This section describes a search among 9 crystals that contain gallium for a minimum direct gap of 3.2 eV, within a tolerance of 0.1 eV. Each candidate was calculated in turn with revPBE as implemented in SIESTA. Before these calculations, the structures were relaxed with a different method, PBE. The following table gives the known mean atomic mass of each candidate.

| candidate | structure | mean atomic mass (u) |
|---|---|---|
| GaAgO2 | R3m | 52.4 |
| Zn2Ga2O5 | P6_3/mmc | 38.9 |
| Ga3AlN4 | Cm | 36.5 |
| Y3Sc2GaN6 | P4mm | 42.5 |
| Al3GaO6 | R3 | 24.7 |
| GaN | wurtzite | 41.9 |
| Ga2O3 | R-3c | 37.5 |
| Ga3In2AsP4 | Imm2 | 63.8 |
| AlGa6InN8 | P-42m | 42.0 |

Among crystals that contain gallium, a higher mean atomic mass mostly goes with a smaller minimum direct gap, according to earlier results. This guides which candidate to try next.

Starting with GaAgO2, we obtain a minimum direct gap of 1.0 eV.

The result falls short of the target, which points to a crystal with a lower mean atomic mass. For Ga3AlN4, with 36.5 u, the value is 2.2 eV.

The value lies below the target. A crystal with a lower mean atomic mass is therefore next: Al3GaO6, whose mean atomic mass is 24.7 u. It gives 4.7 eV.

We ended the search at this point. Both the values obtained so far and the rule used to pick candidates indicate that the wanted crystal should have a mean atomic mass between 24.7 u and 36.5 u. No candidate left untried lies in this window. The nearest value came from Ga3AlN4 (2.2 eV).